At which biaxial strain in the (100) plane does the minimum direct gap of LaYAl2O6 (I-42m) come to 3.518 eV, to within 0.020 eV? Calculations with PBEsol in the unnamed plane-wave code are used to answer this. Calculations are available only at the following settings: 0, +1, +2 and +3 %.

Starting at 0 %, the value obtained is 3.618 eV.

At the extreme setting used first, the value was too high. This leaves only the settings on one side to be tried. The run at +1 % gives 3.520 eV.

This value meets the target of 3.518 eV within the tolerance, which concludes the search.